Among 12 crystals of space group P-4m2 that contain oxygen, we look for a formation energy of −1.987 eV/atom, within 0.090 eV/atom. One candidate at a time, SevenNet-0 calculations in SevenNet 0.13.0 give the formation energy. The table below lists the volume per atom of each candidate from earlier calculations.

| candidate | volume per atom (Å³) |
|---|---|
| ZnCuO2 | 12.102 |
| MgZnO2 | 12.380 |
| ScNbO4 | 10.738 |
| Hf3SnO8 | 11.506 |
| Rb3K3Cu2O2 | 33.399 |
| LaTaO4 | 12.452 |
| ZnCdO2 | 14.584 |
| YNbO4 | 11.663 |
| Ba3Ca3InBiO2 | 28.925 |
| Zr2HfTaO8 | 11.351 |
| Zr2HfTiO8 | 11.193 |
| TaBiO4 | 12.643 |

Among crystals of space group P-4m2 that contain oxygen, a larger volume per atom mostly goes with a higher formation energy, according to earlier results. This guides which candidate we try.

The first candidate is YNbO4, and its formation energy comes out as −2.899 eV/atom. This is too low, so we move to a crystal with a larger volume per atom: ZnCdO2, with 14.584 Å³. It gives −1.228 eV/atom. Fitting a straight line to the last two results gives about 13.257 Å³ for the volume per atom. The closest candidate left is TaBiO4 (12.643 Å³), which yields −1.987 eV/atom. This crystal matches the target of −1.987 eV/atom, and the search ends.